Using MACE with MACE-MPA-0, we calculate the shear modulus of 10 crystals that contain iodine, one at a time, until one reaches 7 GPa within 1 GPa.

The table below lists the mean nearest-neighbour distance for every candidate, taken from earlier calculations.

| candidate | structure | mean nearest-neighbour distance (Å) |
|---|---|---|
| Th2BiIO2 | P4mm | 2.7101 |
| Ca4CSI2 | C2/m | 2.7657 |
| Cs2AuBiI6 | P4/mmm | 3.2645 |
| RbKSnI6 | Pc | 3.0922 |
| Tl2ICl | P4/mmm | 3.4465 |
| Ba2I2O | Ibam | 2.9795 |
| Ag3IO | Pm-3m | 2.5057 |
| Li4IBr3 | Pm-3m | 2.8376 |
| Cs2TeI6 | Fm-3m | 3.2750 |
| BaSrI2O | Ima2 | 2.8734 |

We are guided by a trend from earlier results for crystals that contain iodine: a larger mean nearest-neighbour distance mostly comes with a lower shear modulus.

Our first calculation, for Ba2I2O, yields 10 GPa.

The value is above the target. The next candidate should have a larger mean nearest-neighbour distance. Cs2AuBiI6 has 3.2645 Å, and it gives 7 GPa.

This crystal is the one we were looking for, and the search ends here after two runs.